## A crystal with a set elastic constant C12 among crystals of space group P3m1

Which of 10 crystals of space group P3m1 has an elastic constant C12 of 32 GPa, within 1 GPa? Elastic constant C12 is calculated one candidate at a time with PBE in VASP. Earlier calculations give the volume per atom of each candidate:

| candidate | volume per atom (Å³) |
|---|---|
| CaBe2CS | 12.96 |
| HgSiSbN | 22.27 |
| MgHgTe2 | 35.68 |
| MgCdTe2 | 35.37 |
| Zn2CdHgS4 | 23.25 |
| Al2BSb2As | 24.09 |
| Al2Ga4As3P3 | 22.23 |
| GaInSbP | 28.15 |
| GaInSbAs | 30.05 |
| MgZnTe2 | 31.99 |

Among crystals of space group P3m1, a larger volume per atom has mostly gone with a lower elastic constant C12 in earlier results. The choice follows this.

1. MgCdTe2 first: 28 GPa.
2. That is too low, so the next candidate has a smaller volume per atom: MgZnTe2, with 31.99 Å³. It gives 28 GPa.
3. The result is too low, so GaInSbP follows, its volume per atom smaller at 28.15 Å³. Result 35 GPa.
4. Linear estimate from the last two results: volume per atom about 29.80 Å³. Closest remaining is GaInSbAs, at 30.05 Å³, giving 32 GPa.

That meets the target. The search ends with this crystal after four runs.